Among 10 crystals of two elements, I searched for the one whose mean nearest-neighbour distance is 2.50 Å, with a tolerance of 0.01 Å. I calculated the mean nearest-neighbour distance for each candidate in turn using HISS+SOC in the unnamed code. For every candidate the mean atomic mass was known beforehand, as shown in the table.

| candidate | mean atomic mass (u) |
|---|---|
| PbO (rock salt) | 112 |
| CdF2 (fluorite) | 50 |
| V3W (P4/mmm) | 84 |
| Ta3Pd (Pm-3n) | 162 |
| TaP (I4_1md) | 106 |
| GeSe2 (I-42d) | 77 |
| CdO (wurtzite) | 64 |
| GeTe (R3m) | 100 |
| VMo7 (P4/mmm) | 90 |
| BaO (P6_3/mmc) | 77 |

Among crystals of two elements, a higher mean atomic mass mostly goes with a larger mean nearest-neighbour distance, according to earlier results. This helped me decide which candidate to try.

1. For Ta3Pd, the first candidate, I got a mean nearest-neighbour distance of 2.65 Å.
2. To bring the result down, I went to TaP, which has a lower mean atomic mass (106 u). Its result was 2.51 Å.

This crystal matches the target of 2.50 Å within the tolerance, which ended my search.